Target: an elastic constant C11 of 115 GPa within 10 GPa, among 12 crystals of space group R3. Each candidate is calculated in turn with SevenNet-0 in SevenNet 0.13.0. Earlier calculations give the mean nearest-neighbour distance of each candidate:

| candidate | mean nearest-neighbour distance (Å) |
|---|---|
| Y3AlO6 | 2.0583 |
| MgZn5S6 | 2.3688 |
| YScAl2O6 | 1.9476 |
| TiNi8Si6Ge | 2.3666 |
| ScAlGa2O6 | 1.9368 |
| Ti2RuBiO6 | 2.0319 |
| Mg2ZrGeO6 | 1.9856 |
| MgZnGeSnO6 | 1.9750 |
| LuAl3O6 | 1.9101 |
| ZnCdSiGeO6 | 1.8836 |
| GaIn2BiS6 | 2.5434 |
| Ti2FeNiO6 | 1.9240 |

Previous results for crystals of space group R3 mostly pair a larger mean nearest-neighbour distance with a lower elastic constant C11, and candidates are chosen accordingly. Candidate 1 is TiNi8Si6Ge, with an elastic constant C11 of 219 GPa. Above the target, so a larger mean nearest-neighbour distance is tried next. GaIn2BiS6, at 2.5434 Å, gives 98 GPa. Since the target is undershot, the next candidate is MgZn5S6, whose mean nearest-neighbour distance is smaller at 2.3688 Å, and it returns 108 GPa. Match found after three runs: this crystal meets 115 GPa within tolerance.